Aim: find the biaxial strain in the (0001) plane at which Cd2TeSe (R-3m) has a density of 7.264 g/cm³, within 0.020 g/cm³. Calculations with PBEsol in VASP. Runs can be set up at -2.4, -1.2, 0, +1.2 and +2.4 %. Intermediate settings are not possible.

At +1.2 % the first run gives 7.176 g/cm³. Value too low at this point. Because stretching a crystal usually lowers its density, the correction points toward -1.2 %. Run at -1.2 %: 7.341 g/cm³. A straight line through the last two runs reaches the target at about -0.1 %. Nearest available setting 0 %: 7.256 g/cm³. That meets the target 7.264 g/cm³ within tolerance. Search stopped after three runs.